**Adjusting strain along [001] under uniaxial stress to reach a given mean nearest-neighbour distance in ZrTi5CrN7 (I4mm)**

This search finds the strain along [001] under uniaxial stress for which ZrTi5CrN7 (I4mm) reaches a mean nearest-neighbour distance of 2.031 Å, with a tolerance of 0.003 Å. Runs use PBEsol in the unnamed plane-wave code. Runs are possible only at -3, -2, -1 and 0 %.

At 0 %, the result is 2.054 Å. Stretching a crystal usually moves its atoms apart. As the value is too high, −1 % is the next setting to try. It gives 2.040 Å.

A straight-line estimate gives about −1.6 %. The nearest setting, −2 %, yields 2.026 Å. Look at −2 % and −1 %. No other setting lies between them. The target of 2.031 Å falls between their results. But both results miss the tolerance. So the search ends with −2 % as the closest, at 2.026 Å. Drawing a straight line between the two results gives about −1.6 %.